**Which strain along [001] under uniaxial stress gives ZnTe (zinc blende) the required volume per atom**

revTPSS calculations in VASP 6.6.1 locate the strain along [001] under uniaxial stress that gives ZnTe (zinc blende) a volume per atom of 28.21 Å³, within 0.01 Å³. We can run calculations only at -1.2, 0, +1.2 and +2.4 %.

A first calculation at +1.2 % returns 28.10 Å³.

The current result is too low, and stretching a crystal usually gives it more volume. The search therefore tries +2.4 % next and obtains 28.21 Å³.

The result lies within the tolerance, which ends the search after two runs.